# Screening crystals that contain antimony for a chosen minimum direct gap

We now ask which of 11 crystals that contain antimony has a minimum direct gap of 2.190 eV, within 0.040 eV, calculating the minimum direct gap for one candidate at a time with HSE06 in VASP 6.6.1. The geometries entering these calculations come from a prior relaxation with r2SCAN. For each candidate the mean atomic mass is already known, as the following table shows.

| candidate | structure | mean atomic mass (u) |
|---|---|---|
| AlGa2Sb3 | I-4m2 | 88.6 |
| AuSbS2 | R3m | 95.7 |
| Al4Sb2AsP | Cm | 57.2 |
| SrCaSb | I4/mmm | 83.2 |
| In3Sb2P | Imm2 | 103.2 |
| Ga7Sb2P5 | R3m | 63.3 |
| Os2Sb2O7 | Fd-3m | 66.9 |
| GaSb3N4 | P3m1 | 61.4 |
| B2SbAs | R3m | 54.6 |
| GaInSb2 | Pmn2_1 | 107.0 |
| Ga2In4Sb3As3 | C2 | 99.1 |

For crystals that contain antimony, earlier results suggest that the mean atomic mass and the minimum direct gap tend to move in opposite directions: a higher mean atomic mass mostly comes with a smaller minimum direct gap. This helps us choose among the candidates. We start with In3Sb2P, whose minimum direct gap comes out as 0.379 eV. As the last result is too low, we pick B2SbAs, whose mean atomic mass of 54.6 u is lower, and find 2.189 eV. The result lies close enough to the target of 2.190 eV, and this crystal is therefore the one sought.